Among 11 crystals of two elements, the question is which has a maximum zone-centre phonon frequency without LO shift of 161 cm⁻¹, within 10 cm⁻¹. To answer it, candidates are calculated in turn with PW91 in Quantum ESPRESSO 7.5. The following table collects the volume per atom of the candidates from earlier calculations.

| candidate | volume per atom (Å³) |
|---|---|
| YAs (rock salt) | 24.675 |
| ScAg (CsCl type) | 20.189 |
| ZnO (rock salt) | 10.107 |
| CdSe (wurtzite) | 29.528 |
| TiAl (P4/mmm) | 16.238 |
| ScN (rock salt) | 11.462 |
| TiO2 (P4_2/mnm) | 10.635 |
| YSb (rock salt) | 29.770 |
| SrTl (CsCl type) | 34.367 |
| HfC (rock salt) | 12.591 |
| InN (rock salt) | 12.960 |

Earlier data on crystals of two elements show a tendency that helps here. Those with a larger volume per atom mostly have a lower maximum zone-centre phonon frequency without LO shift, and the next candidate is chosen accordingly.

First calculated is HfC, and the result is 424 cm⁻¹. Since the result lies above the target, we turn to a crystal with a larger volume per atom. This is YAs, at 24.675 Å³, and it gives 178 cm⁻¹. That is too high, so the next candidate has a larger volume per atom: CdSe, with 29.528 Å³. It gives 176 cm⁻¹. Because this is too high, we try YSb, which has a larger volume per atom (29.770 Å³), and obtain 159 cm⁻¹. With this result the search is complete, and this is the crystal that was looked for.